This search looks for a crystal with a Young's modulus of 82 GPa, within 2 GPa, among 12 crystals of four elements. Each candidate is calculated separately with PET-MAD-S 1.6+D3(BJ) as implemented in UPET.

The table below lists the mean nearest-neighbour distance of each candidate, taken from earlier calculations.

| candidate | structure | mean nearest-neighbour distance (Å) |
|---|---|---|
| Bi4S4BrCl3 | Pm | 2.7148 |
| Ga2In2TeSe3 | P3m1 | 2.6003 |
| Zr4Hf3SnS16 | C2/m | 2.5498 |
| AlCuSeS | Cc | 2.2921 |
| In6SbAsP4 | Cm | 2.5706 |
| Zn2BeHg3Te6 | Cm | 2.6187 |
| BaLiTeF | P4/nmm | 2.7137 |
| Be2Cd2SeS3 | Pmm2 | 2.2951 |
| Ga8Te2Se5S | P3m1 | 2.4634 |
| GaInAg2Te4 | I-4 | 2.6892 |
| Cd10TeSe8S | C222 | 2.6230 |
| Cd3HgSe3S | Pm | 2.5926 |

Within crystals of four elements, earlier results associate a larger mean nearest-neighbour distance mostly with a lower Young's modulus, which guides the choice. The first candidate is GaInAg2Te4, with a calculated Young's modulus of 37 GPa. This is below the target, so a crystal with a smaller mean nearest-neighbour distance is taken next: Be2Cd2SeS3, with a mean nearest-neighbour distance of 2.2951 Å. It gives 76 GPa. With the value too low, the next choice is AlCuSeS, whose mean nearest-neighbour distance of 2.2921 Å is smaller. The calculation gives 82 GPa. The result agrees with the target of 82 GPa within the tolerance, and this crystal is therefore the one that was sought.